### Finding the right pressure for a chosen mean nearest-neighbour distance in CdTiO3 (R-3)

At which pressure does the mean nearest-neighbour distance of CdTiO3 (R-3) reach 1.940 Å, give or take 0.001 Å? Calculations with PBEsol in VASP can answer that. Results can be obtained for 0, 2, 4, 6 and 8 GPa and nothing in between.

We start at 0 GPa and get 1.950 Å. The value so far is too high. Since pressure usually brings the atoms closer together, the next setting to try is 4 GPa, which gives 1.940 Å. This meets the target of 1.940 Å within the tolerance, so no further runs are needed. In all, the search took two runs.